I searched for the pressure at which the effective electron mass of CuBiO2 (P3m1) is 0.6 mₑ, give or take 0.2 mₑ, using mBJ in VASP 6.6.1. Relaxation of the structures was done earlier, with PBE. Keep in mind that the calculations can only be done at 0, 4, 8 and 16 GPa.

I started at 0 GPa, which gave 3.8 mₑ. After the first result came back too high at an end of the range, the search could only go one way. 4 GPa was next in line and returned 3.2 mₑ.

Right direction, not far enough. Going on to 16 GPa gave 0.7 mₑ. With that, the target of 0.6 mₑ is met within the tolerance, and the search is done.

The table that follows lists the same runs again, in the order in which they were made.

| pressure (GPa) | electron mass (mₑ) |
|---|---|
| 0 | 3.8 |
| 4 | 3.2 |
| 16 | 0.7 |